The question is which of 10 crystals that contain titanium has a formation energy of -1.13 eV/atom. A tolerance of 0.07 eV/atom is allowed. Each candidate is calculated one at a time with PET-OMat-S in UPET 0.3.1. The table gives the mean nearest-neighbour distance for each candidate. These values come from earlier calculations.

\begin{tabular}{lr}
\hline
candidate & mean nearest-neighbour distance (Å) \\
\hline
TiNb (CsCl type) & 2.834 \\
HfTiC2 (C2/m) & 2.218 \\
ZrHfTi4N6 (C2/m) & 2.136 \\
Hf3Ti5N8 (P2/m) & 2.156 \\
TiNiPt2Si4 (Pm) & 2.431 \\
Ti2CN (R3m) & 2.008 \\
Ti4P2IBr (P-6m2) & 2.569 \\
Ti4Si3Ge (Pmmm) & 2.621 \\
TiMo2 (P2\_1/m) & 2.699 \\
TiSi2N4 (I-42d) & 1.786 \\
\hline
\end{tabular}

Earlier results for crystals that contain titanium show a pattern. Those with a larger mean nearest-neighbour distance mostly have a higher formation energy. This guides the choice.

The search begins with Ti2CN. It gives -0.88 eV/atom. The value is too high. We choose TiSi2N4, whose mean nearest-neighbour distance is smaller, at 1.786 Å. It returns -1.09 eV/atom. That is the crystal we wanted. The search took two runs.